We want to know the pressure at which MgGa2SiO6 (P-6m2) has a lattice parameter a of 3.1701 Å, to within 0.0008 Å. The runs below were done with PBE in Quantum ESPRESSO 7.5. Results can be looked up for the settings 0, 1.5, 3 and 4.5 GPa, but not for any intermediate setting.

The search begins with a run at 0 GPa. The result is 3.1863 Å. Given that the value is too high and that pressure usually shortens the lattice parameters, the appropriate next setting is 3 GPa. It yields 3.1757 Å. A straight line through the two latest points meets the target at roughly 4.6 GPa, so the next run is at the nearest available setting, 4.5 GPa. It yields 3.1701 Å. With this result the target of 3.1701 Å is met, and the search ends.